Calculations with PBEsol in VASP are used to locate the biaxial strain in the (0001) plane at which the mean nearest-neighbour distance of AlGa2N3 (P3m1) equals 1.9071 Å to within 0.0006 Å. Runs are available only at -1.5, -1, -0.5 and 0 %.

We begin at −1 % and obtain 1.9115 Å.

Because stretching a crystal usually moves its atoms apart, a value that is too high calls for a move toward −1.5 %. That run gives 1.9073 Å. The result matches the target of 1.9071 Å within the tolerance, so the search stops after two runs.